# Finding the biaxial strain in the (0001) plane at which In2O3 (R-3c) has a desired minimum direct gap

To establish the biaxial strain in the (0001) plane at which the minimum direct gap of In2O3 (R-3c) equaled 2.12 eV to within 0.01 eV, a series of HSE06@PBE calculations was run in GPAW. Structural relaxation had been performed beforehand with PBE. Only the settings 0, +1.2, +2.4 and +3.6 % were available for the calculations.

The starting point was 0 %, with a result of 2.40 eV. An extreme setting was used first, and its result was too high. This left settings on one side only. Of these, +2.4 % was calculated next, with a result of 2.22 eV.

A straight line through the last two runs reached the target at about +3.7 %. The nearest available setting, +3.6 %, gave 2.12 eV. The result was accordingly accepted as matching the target of 2.12 eV, and the search was stopped.